We ask at which biaxial strain in the (001) plane the minimum direct gap of PbTiO3 (P4mm) reaches 1.877 eV, within 0.020 eV. We answer this with PBEsol calculations in Quantum ESPRESSO. Calculations are available only at 0, +0.8, +1.6 and +2.4 %.

Our first run uses 0 % and returns 2.360 eV. Starting from the end of the range gives a value that exceeds the target. All remaining settings lie on one side. The next choice is +1.6 %, giving 1.979 eV. A linear estimate from the last two runs points to about +2.03 %. We run the closest available setting, +2.4 %. This yields 1.865 eV. The target is met at +2.4 %, with 1.865 eV. The search used three runs in total.